We want to find the biaxial strain in the (100) plane at which the band gap of YVO4 (I4_1/amd) comes to 3.331 eV, to within 0.006 eV, using SCAN+rVV10 calculations in VASP. The crystal structures were relaxed beforehand with HSE06, a different method from the one used for these values. We can run the calculation at -2, -1, 0, +1 and +2 %, but not at settings between these values.

The search begins at −2 %, with a result of 3.459 eV.
The first run already used the setting at the end of the range, and its value came out too high. Only settings on one side remain, so the next run used −1 %, which gave 3.420 eV.
A linear estimate from the two most recent runs gives about +1.3 %. The nearest available setting is +1 %, which yields 3.350 eV.
The last two runs define a straight line that crosses the target at about +1.5 %. At +2 %, the closest setting we can use, the result is 3.329 eV.
That result falls inside the tolerance, and the search ends after four runs.